### Determination of the strain along [11-20] under uniaxial stress at which Pt3Se4S2 (P-3m1) reaches a specified uniaxial stress

The question addressed here is what strain along [11-20] under uniaxial stress gives Pt3Se4S2 (P-3m1) a uniaxial stress of 2.206 GPa, within 0.200 GPa. It is answered by a sequence of PBE+D3(BJ) calculations in VASP. Calculations are available only at the following settings: -1.5, -0.75, +0.75 and +1.5 %.

The first run, at +0.75 %, gives 1.075 GPa. So far the result is too low. It is known that more stretching needs more tensile stress. The search therefore moves to +1.5 %, which yields 2.153 GPa. This value meets the target of 2.206 GPa within the tolerance, which concludes the search.